The question was which of 10 crystals of four elements had a bulk modulus of 178.68 GPa, within 5.00 GPa. The bulk modulus was calculated with SevenNet-l3i5 in SevenNet 0.13.0, one candidate at a time. The table below lists the volume per atom of the candidates, taken from earlier calculations.

```
candidate  structure  volume per atom (Å³)
La2YScO6          Pm                  17.0
AlCuIrRu        P4mm                  13.5
Ta4AlGeC2      P-6m2                  14.5
Sr2FeBiO6     P4/mmm                  14.1
Sr2ScNbO6     P4/mmm                  13.8
LiScTaS4        P2/m                  19.4
AlGaInN3        I4mm                  11.3
MgInHC        P4/mmm                  12.8
SrCaZr2O6       Imm2                  14.0
Mg3ZnSe3S     P4/mmm                  19.9
```

The selection was guided by earlier results for crystals of four elements, in which the bulk modulus was mostly lower where the volume per atom was larger.

The first crystal calculated was Mg3ZnSe3S. Its bulk modulus came out at 68.90 GPa. This was too low, so a crystal with a smaller volume per atom was taken next: Ta4AlGeC2, whose volume per atom was 14.5 Å³. It gave 178.94 GPa. With this, the crystal in question had been found, and the search concluded.